### Finding the biaxial strain in the (0001) plane at which Zr4TeSe6S (P3m1) reached a chosen volume per atom

The question was at which biaxial strain in the (0001) plane Zr4TeSe6S (P3m1) would have a volume per atom of 24.892 Å³, to within 0.040 Å³. Calculations with PBE+D3(BJ) in VASP 6.6.1 were used to answer it. We were able to run the calculations at -1, -0.5, 0, +0.5 and +1 % and at no other settings.

The first run, at 0 %, gave 24.485 Å³. At this point the value was too low. From physics, stretching a crystal usually gives it more volume. Following this, +0.5 % was run next and gave 24.676 Å³. From a straight line through the two most recent runs, the target lay at about +1.07 %. The next run was made at +1 %, the nearest available setting, and gave 24.865 Å³. This result was close enough to the target of 24.892 Å³, and the search was stopped after three runs.